**Finding the share of K replaced by Cs that gives K6ZnSe4 (P6_3mc) a chosen mean nearest-neighbour distance**

The task: find the share of K replaced by Cs at which the mean nearest-neighbour distance of K6ZnSe4 (P6_3mc) comes to 3.1081 Å, within 0.0090 Å. The runs use PET-OMat-S in UPET 0.3.1. We may pick from 0, 25, 50, 83.3 and 100 %. No other setting can be run.

The first run, at 100 %, gives 3.1487 Å. The first run used the setting at one end of the range. Its result was too high. Only settings on one side remain, so 83.3 % comes next. It gives 3.1019 Å. That is close enough to 3.1081 Å. The search stops after two runs.